Target: a surface energy of 1.73 J/m², within 0.06 J/m², among 13 films with (111) faces. Each candidate is calculated in turn with CHGNet 0.3.0 in the chgnet package.

Earlier calculations provide the mean nearest-neighbour distances below for the candidates.

| candidate | crystal structure | film | mean nearest-neighbour distance (Å) |
|---|---|---|---|
| Fe(111) | bcc | 7.3 Å | 2.3783 |
| MgTe2(111) | Pa-3 | 4.1 Å | 2.7537 |
| Ru(111) | fcc | 19.6 Å | 2.6435 |
| Ni(111) | fcc | 6.0 Å | 2.4579 |
| ScPt3(111) | Cu3Au type | 9.2 Å | 2.7773 |
| Ni3Sn(111) | Cu3Au type | 6.4 Å | 2.5479 |
| VPt3(111) | Cu3Au type | 6.7 Å | 2.6941 |
| Co(111) | fcc | 22.0 Å | 2.4530 |
| Cu2O(111) | Pn-3m | 5.0 Å | 1.8332 |
| Ni3Pd(111) | Cu3Au type | 6.3 Å | 2.5177 |
| Sn(111) | fcc | 8.2 Å | 3.2990 |
| Ti(111) | fcc | 4.7 Å | 2.7743 |
| Tb3Al(111) | Cu3Au type | 5.5 Å | 3.1674 |

The choice is guided by earlier results for films with (111) faces: where the mean nearest-neighbour distance is larger, the surface energy is mostly lower.

1. VPt3(111) comes first and gives 0.88 J/m².
2. The value is below the target. A candidate with a smaller mean nearest-neighbour distance, Fe(111) at 2.3783 Å, gives 1.73 J/m².

The result is within tolerance, and the search ends with this crystal after two runs.